Here's a search for the pressure at which DyNbS4 (I-4m2) has a density of 4.65 g/cm³ (tolerance 0.02 g/cm³). All runs are PBEsol, done in VASP. Keep in mind that runs are only possible at 0, 1, 2 and 3 GPa, so the answer has to be one of those settings.

Starting at 0 GPa, the result is 4.54 g/cm³.

The value so far is too low. Since pressure raises the density, the next setting to try is 1 GPa, which gave 4.64 g/cm³. That's within the tolerance, so the search is done.